## Screening crystals that contain rubidium for a specified minimum direct gap

Among 9 crystals that contain rubidium, a crystal is sought with a minimum direct gap of 0.392 eV, within a tolerance of 0.050 eV. The minimum direct gap of each candidate is calculated in turn with WC, using FLEUR MaX-R8.1. Relaxation of the crystal structures was carried out in advance with r2SCAN. The following table lists the candidates together with their known mean atomic mass.

| candidate | structure | mean atomic mass (u) |
|---|---|---|
| Rb2AgSbCl6 | Fm-3m | 61 |
| Rb2SeCl6 | Fm-3m | 51 |
| Rb2NaSbCl6 | Fm-3m | 53 |
| Rb2TiCl6 | Fm-3m | 48 |
| Rb2Se | antifluorite | 83 |
| RbPF6 | R-3 | 29 |
| Rb2SnCl6 | Fm-3m | 56 |
| RbGeI3 | cubic perovskite | 108 |
| RbAuSe | Cmcm | 120 |

For crystals that contain rubidium, earlier results suggest that a higher mean atomic mass usually accompanies a smaller minimum direct gap, and the candidates are chosen with this in mind.

1. For Rb2NaSbCl6, the first candidate, the calculation yields 3.175 eV.
2. The result lies above the target. A candidate with a higher mean atomic mass is therefore selected, namely Rb2Se, at 83 u, and its calculation yields 2.135 eV.
3. Since the value exceeds the target, the next candidate should have a higher mean atomic mass. The choice falls on RbGeI3 (108 u), which gives 0.419 eV.

Accordingly, this is the crystal that was looked for, and no further candidates need be examined.